There are 9 crystals of space group I-4m2 to choose from. We want one whose formation energy is −0.2232 eV/atom, to within 0.0200 eV/atom. The formation energy is calculated for each candidate in turn, with VASP at the AM05 level.

We already have mean nearest-neighbour distances for all candidates from earlier calculations. They are listed below.

\begin{tabular}{lr}
\hline
candidate & mean nearest-neighbour distance (Å) \\
\hline
Ga3SbAs2 & 2.50 \\
TaWMo2Si8 & 2.61 \\
BaMgSi3 & 2.78 \\
NbWMo2Si8 & 2.61 \\
SiPb & 2.87 \\
GeSb2Se4 & 2.80 \\
VWMo2Si8 & 2.56 \\
BaMgGa3 & 2.81 \\
AlGa4Sb5 & 2.66 \\
\hline
\end{tabular}

Earlier results for crystals of space group I-4m2 show a trend. Those with a larger mean nearest-neighbour distance mostly have a higher formation energy. We use this to guide the choice.

Candidate 1 is TaWMo2Si8. It gives −0.5866 eV/atom.

Since the value is too low, we look for a larger mean nearest-neighbour distance. GeSb2Se4 has 2.80 Å. It gives −0.1704 eV/atom.

From a linear estimate, the target sits at a mean nearest-neighbour distance of about 2.78 Å. BaMgSi3 (2.78 Å) is the closest candidate left. We get −0.2033 eV/atom.

This is the crystal the search was after. It took three runs to find it.